Finding a crystal among crystals of space group Pm that has the wanted mean nearest-neighbour distance

The aim is to find, among 12 crystals of space group Pm, one with a mean nearest-neighbour distance of 1.86 Å, within 0.03 Å. We calculate the mean nearest-neighbour distance for one candidate at a time with PET-OMAD-S in UPET 0.3.1.

We already have the mean atomic mass for all candidates, as shown here:

```
candidate    mean atomic mass (u)
PdPtGe                     124.71
Al2Ga2PN3                   33.30
HfGe5N8                     46.69
Ta2PtWSi4                  106.64
Al2Ga2AsN3                  38.79
Hf3SiGe2N8                  58.63
MgZn2CdTe4                  97.23
YScIn2N4                    52.44
Al2Ga2SbN3                  44.65
Sn2Pb6TeSe7                135.06
AlGa2InAs4                  72.62
Zr7HfC2N6                   57.82
```

In earlier results for crystals of space group Pm, the ones with a higher mean atomic mass have mostly had a larger mean nearest-neighbour distance too. We use this to pick the next candidate. First up is PdPtGe. Its mean nearest-neighbour distance comes out at 2.50 Å. That is too high, so next comes a crystal with a lower mean atomic mass: Hf3SiGe2N8, at 58.63 u. It gives 1.87 Å. That matches the target of 1.86 Å, so the search ends here.